We search for the pressure that brings the bulk modulus of Cu (fcc) to 165 GPa. The tolerance is 2 GPa. All runs use PET-OMAD-S in UPET. Calculations can be done for 0, 1.5, 3 and 6 GPa and for no other setting.

At 0 GPa, the first run yields 152 GPa. The first run at an extreme setting gave a value that was too low. This leaves settings on one side only. We therefore try 3 GPa. The result is 166 GPa. This result meets the target. The search stops after two runs.